**Picking a candidate from crystals that contain sulfur by volume per atom**

This memo tracks a search through 10 crystals that contain sulfur for a volume per atom of 24.181 Å³, within 0.400 Å³. Each candidate is run separately with PBE in VASP.

Each candidate's mean atomic mass is known beforehand and is listed here.

| candidate | mean atomic mass (u) |
|---|---|
| NbSn3S8 (R-3m) | 59 |
| Zn8Te3Se4S (P3m1) | 78 |
| Tl9Sb2AsS9 (P3m1) | 116 |
| HfSO (half-Heusler) | 76 |
| LaYS3 (P3m1) | 65 |
| Ba3ErVS6 (R-3c) | 75 |
| MoSO (half-Heusler) | 48 |
| Zn4Te2SeS (R3m) | 78 |
| Mg3ZnS4 (Cm) | 33 |
| ZnW6SiS6 (P-6) | 99 |

The choice is guided by earlier results for crystals that contain sulfur, where a higher mean atomic mass usually came with a larger volume per atom.

1. Starting with LaYS3, we get a volume per atom of 25.152 Å³.
2. Above target, so on to NbSn3S8, where the mean atomic mass is lower (59 u). It gives 24.129 Å³.

This crystal fits the requirement, which wraps up the search after two runs.